Goal: a lattice parameter c of 10.6965 Å ± 0.0200 Å for CdHg5S6 (Pm), by varying the share of S replaced by Se. Calculations: SevenNet-0+D3(BJ), SevenNet 0.13.0. Only the settings 0, 16.7, 50, 83.3 and 100 % are available for runs.

Start at 0 %, which gives 10.2524 Å.
Since the first run, at an end setting, already gave a value that is too low, only one side is left. Next: 16.7 %, giving 10.3262 Å.
Still short of the target, so the next run goes further, to 50 %, and gives 10.4642 Å.
Going on in the same direction, the run at 100 % gives 10.6992 Å.
This matches 10.6965 Å within the tolerance. The search ends after four runs.
Exactly 10.6965 Å would need about 99.4 %, by interpolation between runs.

Here are the runs in the order they were carried out.

| share replaced (%) | c (Å) |
|---|---|
| 0 | 10.2524 |
| 16.7 | 10.3262 |
| 50 | 10.4642 |
| 100 | 10.6992 |